The question considered here is which pressure gives Ta2C (CdI2 type) a lattice parameter a of 3.0688 Å, to within 0.0020 Å. It is answered with PBEsol calculations carried out in VASP. The set of settings at which calculations were possible is limited to 0, 3, 6 and 9 GPa.

The first calculation, at 6 GPa, gives 3.0751 Å. At this stage the result is too high. It is known that pressure usually shortens the lattice parameters, and the search therefore moves to 9 GPa. This setting gives 3.0648 Å. No available setting meets the target. The target of 3.0688 Å lies between the results for the neighbouring settings 6 GPa and 9 GPa, yet neither result falls within the tolerance. The closer of the two is 9 GPa, with 3.0648 Å. Linear interpolation between them reaches the target at approximately 7.8 GPa.